Which biaxial strain in the (110) plane gives Zr4HfN5 (I4/mmm) a density of 8.43 g/cm³, to a tolerance of 0.02 g/cm³? Runs with PBEsol in SIESTA settle the question. Results can be obtained at 0, +0.75, +1.5 and +2.25 % and at no other setting.

A first run at 0 % gives 8.64 g/cm³. It is known that stretching a crystal usually lowers its density. With the current value too high, the appropriate next setting is therefore +0.75 %, giving 8.54 g/cm³. A linear estimate from the last two results places the target near +1.57 %. The closest setting that can be used is +1.5 %, which yields 8.44 g/cm³. The result meets the target within the tolerance, and the search stops here, after three runs.